At what thickness of a film with (11-20) faces does the minimum direct gap of CdHgS2 (R3m) reach 2.413 eV, to within 0.040 eV? This is answered with a series of PBE0@PBE calculations in GPAW 26.7.0. All structures were first relaxed with PBE and then used unchanged in the calculations. Calculations can be carried out only at 4.2, 6.3, 8.4 and 10.5 Å, so any answer is restricted to these settings.

Starting at 4.2 Å gives a value of 3.176 eV. The first run used a setting at the end of the available range, and its result was too high. Only settings on one side therefore remain, and the next to try is 8.4 Å, which gives 2.616 eV. Since the value has moved towards the target but not reached it, 10.5 Å is tried next, with a result of 2.425 eV. As this falls within the tolerance, the search is complete after three runs.